This section determines the pressure at which the volume per atom of Sn6As3I2Cl (C2/m) reaches 29.7 Å³, within 0.1 Å³, using PBE calculations in the unnamed plane-wave code. Runs can be carried out at 0, 0.5, 1 and 1.5 GPa, and at no other setting.

Starting at 1.5 GPa, the calculation returns 29.4 Å³. It is known that pressure lowers the volume per atom. As the result so far is too low, the search moves to 1 GPa, where the value is 29.7 Å³. The target of 29.7 Å³ is thereby met within the tolerance, and the search ends after two runs.